For MgHgO2 (P3m1), the aim is a band gap of 0.968 eV, within 0.050 eV. The question is what thickness of a film with (11-20) faces gets there, and PBEsol calculations in VASP 6.6.1 answer it. Runs are possible at 5.1, 6.7, 8.4 and 10.1 Å, and at no other settings.

A first calculation is made at 10.1 Å. It returns 0.521 eV. A shortfall at the very edge of the range tells us where not to look. The search therefore continues on the one remaining side with 8.4 Å, which returns 0.952 eV. Close enough: the search is complete.